There are 13 crystals that contain lead. We need one with a minimum direct gap of 2.67 eV within 0.09 eV. Each candidate is run separately with PBEsol in PySCF. Before these calculations, the structures were relaxed with PBE.

The mean atomic mass of each candidate is already known:

| candidate | structure | mean atomic mass (u) |
|---|---|---|
| PbTiO3 | cubic perovskite | 60.61 |
| CsPbI3 | cubic perovskite | 144.16 |
| CaZr2PbO6 | P4/mmm | 52.57 |
| PbF2 | fluorite | 81.73 |
| ScTaPb2O6 | Pmm2 | 73.63 |
| PbTiO3 | P4mm | 60.61 |
| HfPbO3 | cubic perovskite | 86.74 |
| CdPbSe2 | Pmn2_1 | 119.39 |
| CsPbBr3 | cubic perovskite | 115.96 |
| Sr2TiPbO6 | P4/mmm | 52.63 |
| GePb3Te4 | P4/mmm | 150.58 |
| PbZrO3 | cubic perovskite | 69.28 |
| Pb4Te2SeS | Pmm2 | 149.38 |

For crystals that contain lead, earlier results show a trend: those with a higher mean atomic mass mostly have a smaller minimum direct gap. The search uses this.

HfPbO3 is calculated first and gives 2.36 eV.

Below target. Next candidate: ScTaPb2O6, whose mean atomic mass is lower at 73.63 u. Result: 2.62 eV.

This is the crystal in question, and the search is done.